The question is which share of Zn replaced by In brings the maximum gap near the Fermi level of MgZn2O3 (Cm) to 1.25 eV, within 0.05 eV. Each run uses PBEsol in the unnamed code. Runs can be made at 0, 8.33, 12.5 and 25 % and at no other settings.

At 12.5 %, the result is 1.03 eV. That is too low, and one run does not show which way to go. A second run at 0 % gives 1.40 eV.

A linear estimate from the last two runs puts the target near 5.1 %. The closest setting, 8.33 %, yields 1.14 eV. Between the neighbouring settings 0 % and 8.33 % the result passes 1.25 eV, yet neither result is within tolerance. Closest: 8.33 %, with 1.14 eV. Interpolating linearly gives about 4.8 %.